**Identification of a crystal with a specified minimum direct gap among crystals of two elements**

The objective was a minimum direct gap of 6.0 eV, within 0.2 eV, from one of 16 crystals of two elements. Candidates were calculated one after another in VASP with LAK. Structural relaxation had been done separately, with PBE.

Known values of the mean atomic mass for the candidates are tabulated below.

| candidate | structure | mean atomic mass (u) |
|---|---|---|
| TiO2 | P2_1/c | 26.62 |
| ZnS | wurtzite | 48.72 |
| CdAs | Pbca | 93.67 |
| SiGe | Pm | 50.36 |
| AgTe | Pnma | 117.73 |
| SiO2 | P6_3/mmc | 20.03 |
| Si3Ge5 | P3m1 | 55.93 |
| TiO2 | rutile | 26.62 |
| ZrO2 | Pca2_1 | 41.07 |
| Al2O3 | Pna2_1 | 20.39 |
| Nb2O5 | C2/m | 37.97 |
| HfO2 | Pca2_1 | 70.16 |
| Ge3N4 | P31c | 39.13 |
| GeO2 | P4_12_12 | 34.88 |
| RuAs2 | Pnnm | 83.64 |
| CO2 | P4_12_12 | 14.67 |

For crystals of two elements, earlier results indicated that the minimum direct gap was mostly smaller where the mean atomic mass was higher. The search made use of this.

The search started with Ge3N4, which gave 2.9 eV.

Too low. The next candidate, CO2, had a lower mean atomic mass (14.67 u) and gave 7.7 eV.

A linear estimate from the last two results placed the target near a mean atomic mass of 23.33 u. The closest remaining candidate, Al2O3 at 20.39 u, returned 6.0 eV.

This crystal matched the requirement, and the search ended after three runs.